To find the crystal among 12 films with (010) faces whose density of states near the Fermi level is 1.192 states/eV per atom, within 0.040 states/eV per atom, the candidates were calculated one by one with Quantum ESPRESSO at the PBEsol level.

From earlier calculations, the mean nearest-neighbour distance is available for every candidate, as shown in the following table.

```
candidate        crystal structure                     film  mean nearest-neighbour distance (Å)
SiC(010)                        Cm                    7.2 Å                                1.717
MoP4(010)                     C2/c                   11.1 Å                                2.239
HfTa3(010)                    Cmmm                    7.1 Å                                2.817
NbSb2(010)                    C2/m                    3.6 Å                                2.653
PdPtGe2(010)                Pmn2_1                   11.4 Å                                2.488
HfVO4(010)                       –   13 Å, O at the surface                                1.922
Ba2CuO3(010)                  Immm                    6.2 Å                                2.151
Hf2W2N5(010)                  C2/m                    8.5 Å                                2.056
SrScSi2Sn2(010)               Amm2                    4.2 Å                                2.815
BaSr(010)                        –  13 Å, Ba at the surface                                4.080
WMo4(010)                     Fmmm                    8.9 Å                                2.649
Al2RuN3(010)                  Pmmn                    6.2 Å                                2.014
```

For films with (010) faces, earlier results indicate that a larger mean nearest-neighbour distance usually goes together with a higher density of states near the Fermi level. This helped in deciding which candidate to try.

The first candidate is SrScSi2Sn2(010), whose density of states near the Fermi level comes out as 0.584 states/eV per atom. As this is too low, a crystal with a larger mean nearest-neighbour distance was needed, so BaSr(010) (mean nearest-neighbour distance of 4.080 Å) came next and gave 1.188 states/eV per atom. Since this result lies within the tolerance, this crystal is the one being looked for, and the search was complete after two runs.